The aim is to find, among 9 crystals of space group P3m1, one with a maximum zone-centre phonon frequency without LO shift of 616.0 cm⁻¹ (tolerance 20.0 cm⁻¹). Each candidate is calculated in turn with PET-OMat-S in UPET. Earlier calculations give the following bulk moduli for the candidates:

<table>
<tr><th>candidate</th><th>bulk modulus (GPa)</th></tr>
<tr><td>HgPbTeSe</td><td>30.0</td></tr>
<tr><td>AgAuSn2</td><td>61.5</td></tr>
<tr><td>TaMoN</td><td>247.0</td></tr>
<tr><td>Ti2CrMo5N8</td><td>309.8</td></tr>
<tr><td>Zn3TeS2</td><td>55.6</td></tr>
<tr><td>ZrNb2CN2</td><td>260.7</td></tr>
<tr><td>NiAuPd2</td><td>160.7</td></tr>
<tr><td>ZnCdTe2</td><td>37.4</td></tr>
<tr><td>Zr2TaSiC2</td><td>185.0</td></tr>
</table>

Earlier results for crystals of space group P3m1 show that those with a higher bulk modulus mostly have a higher maximum zone-centre phonon frequency without LO shift. That guides the choice here.

The calculated maximum zone-centre phonon frequency without LO shift of TaMoN, the first candidate, is 476.1 cm⁻¹.

Too low. Moving to a higher bulk modulus, I ran Ti2CrMo5N8 (bulk modulus 309.8 GPa) and got 627.1 cm⁻¹.

That is close enough to 616.0 cm⁻¹ to be within the tolerance, so this crystal is the one sought.